## Steering the uniaxial stress of NbMoN2 (P-6m2) with the strain along [0001] under uniaxial stress

This search looks for the strain along [0001] under uniaxial stress that gives NbMoN2 (P-6m2) a uniaxial stress of 2.7 GPa, within 0.6 GPa. Each run is a calculation with PET-OMat-S in UPET. Runs were possible at a fixed set of values, namely -1.6, -0.8, +0.8 and +1.6 %.

The search begins at -1.6 %, which gives -6.7 GPa. So far the value is too low. Physics tells us that more stretching needs more tensile stress. That points the search toward +0.8 %. The run there gives 3.1 GPa. The value falls within the tolerance. With two runs, the search is complete. An exact 2.7 GPa would lie at about +0.702 %, if we interpolate between the runs.